## Finding the share of S replaced by Se that gives SbSI (P2_1/m) a target lattice parameter c

Calculations with PBEsol in VASP 6.6.1 are used to find the share of S replaced by Se at which SbSI (P2_1/m) has a lattice parameter c of 10.207 Å, within 0.007 Å. The set of permitted settings is limited to 0, 25, 50, 75 and 100 %.

The first run, at 100 %, gives 10.289 Å.

With the first run at an end of the range and its value too high, only one direction is left to explore. The workflow continues with 75 %: 10.255 Å.

A straight line through the last two runs reaches the target at about 40 %. The nearest available setting is 50 %, which gives 10.203 Å.

That lies within the tolerance, which ends the search.

Each run mentioned so far is listed below, ordered by the time it was made.

```
share replaced (%)   c (Å)
100                 10.289
75                  10.255
50                  10.203
```